Among 8 sheets that contain tellurium, one with an ionisation energy of 4.978 eV, within 0.020 eV, is sought. Each candidate gets its own PBEsol+D3 calculation in GPAW. Relaxation was done separately, with r2SCAN+D3(BJ), ahead of these calculations. The candidates, with band gap as known from earlier calculations:

```
candidate,form,band gap (eV)
Sn3TeSe8,single layer,0.5
In2Te5,single layer,1.1
GaTe,2 layers,1.3
BiSbTeSe2,single layer,0.8
In2TeSe,2 layers,0.8
GaIn5Te3Se3,single layer,1.4
Bi2Sb2Te5Se,3 layers,0.3
Sb4Te5Se,2 layers,0.3
```

In sheets that contain tellurium, band gap is a useful guide, since earlier results mostly pair a larger band gap with a higher ionisation energy.

Starting with GaIn5Te3Se3: 5.621 eV. Since the value is too high, Sn3TeSe8 is tried next for its smaller band gap of 0.5 eV. It gives 5.543 eV. That is too high, so the next candidate should have a smaller band gap: Bi2Sb2Te5Se, with 0.3 eV, which gives 4.974 eV. The search ends here, with this crystal as the answer.